We look for the pressure at which Ba2ZrTiO6 (P4/mmm) has a lattice parameter a of 4.1128 Å, within 0.0040 Å, and run PBE calculations in VASP to find it. The data set contains runs at 0, 2.5, 5 and 10 GPa only.

We start at 0 GPa and obtain 4.1529 Å. The current value is too high, and pressure usually shortens the lattice parameters. The search therefore continues with 2.5 GPa, where it finds 4.1310 Å. Drawing a straight line through the last two results, we expect the target at about 4.6 GPa. The run at 5 GPa, the nearest option, yields 4.1106 Å. The result is close enough to the target, and no further run is needed.